For InP (rock salt), we seek the share of In replaced by Ga that yields a lattice parameter a of 5.159 Å to within 0.020 Å, by means of BEEF-vdW calculations in VASP. The search is restricted to the discrete settings 0, 25, 50, 75 and 100 %.

At 0 %, the first run returns 5.567 Å. The starting setting lay at the end of the available range and produced a value that was too high. Only settings on one side are thus admissible, and 50 %, tested next, gives 5.394 Å. The last step moved in the right direction but not far enough, so the next run is at 75 %, further along. It gives 5.290 Å. Although the last step approached the target, it fell short, so a run further on, at 100 %, is made. This yields 5.169 Å. As this matches 5.159 Å within the tolerance, the procedure is complete after four runs.